This search goes through 13 crystals that contain selenium to find one with a band gap of 0.808 eV, within 0.040 eV. The band gap is calculated with LDA in GPAW, one candidate at a time.

From earlier calculations we already know the formation energy of each candidate. The table lists them.

| candidate | structure | formation energy (eV/atom) |
|---|---|---|
| Cd6TeSe5 | Cm | -0.504 |
| K2Sn2Se5 | C2/c | -0.722 |
| MoTeSe2C2 | P2/m | 0.851 |
| Pb4Se3S | Imm2 | -0.402 |
| Ge3TeSeS | P3m1 | -0.219 |
| VCu3Se2S2 | Cmm2 | -0.582 |
| GeSb2Te2Se2 | Imm2 | -0.074 |
| CdSn2Se2S | P3m1 | -0.461 |
| GaInSe2 | R3m | -0.498 |
| GeBiSbSe4 | I-4m2 | -0.186 |
| LaYSe3 | P3m1 | -1.875 |
| Sb2Te2Se | R-3m | -0.179 |
| Cd4Se3S | Pmm2 | -0.576 |

What do earlier results for crystals that contain selenium tell us? Mostly, a higher formation energy goes together with a smaller band gap, and we will let this guide the choice.

The first candidate is Sb2Te2Se, and its band gap comes out as 0.000 eV.

That falls short, so the next candidate is VCu3Se2S2, with a lower formation energy of -0.582 eV/atom. Its result is 0.848 eV.

Here we have found the crystal we wanted, after two runs.